A screen of films with (110) faces for a chosen electron affinity

Among 12 films with (110) faces, we look for one whose electron affinity comes to 3.038 eV, with a tolerance of 0.050 eV. We compute the electron affinity candidate by candidate, using PBE in the unnamed plane-wave code. Earlier calculations supply the band gap for all candidates, and I list them here.

```
candidate	crystal structure	film	band gap (eV)
MgZnCd2S2O2(110)	Amm2	3.5 Å	2.320
Sn4PbTe4Se(110)	I4mm	12.8 Å	0.520
SiC(110)	zinc blende	7.7 Å, H-capped	2.081
Ga2SbP(110)	–	9 Å, P at the surface	0.381
ZnSe(110)	zinc blende	18.3 Å	1.486
HfSiO4(110)	I4_1/amd	11.7 Å	4.497
GaP(110)	zinc blende	7.8 Å	1.302
LiZnP(110)	half-Heusler	10.2 Å	1.188
InAs(110)	zinc blende	10.9 Å	0.577
C(110)	diamond	3.8 Å, H-capped	2.772
InSb(110)	zinc blende	7.0 Å	0.333
ZnO(110)	zinc blende	6.5 Å	1.360
```

Earlier results show a trend for films with (110) faces. When their band gap is larger, their electron affinity is mostly smaller, so I let this guide the choice. The first candidate is InSb(110), and its electron affinity is 4.265 eV. Since the last value is too high, the next candidate is SiC(110), with a larger band gap of 2.081 eV. We obtain 3.035 eV. The result falls within the tolerance, so this is the crystal the search is after.